Calculations with BEEF-vdW in VASP were used to find the biaxial strain in the (001) plane that brings the density of Cu3AsS4 (P-43m) to 4.274 g/cm³ within 0.004 g/cm³. The computed settings are restricted to -2.4, -1.6, -0.8 and 0 %.

At 0 %, the first calculation yields 4.246 g/cm³.

The result is too low. The side of the next step is fixed by the fact that stretching a crystal usually lowers its density, and the run at -0.8 % gave 4.272 g/cm³. This meets the target within the tolerance, so the search terminates.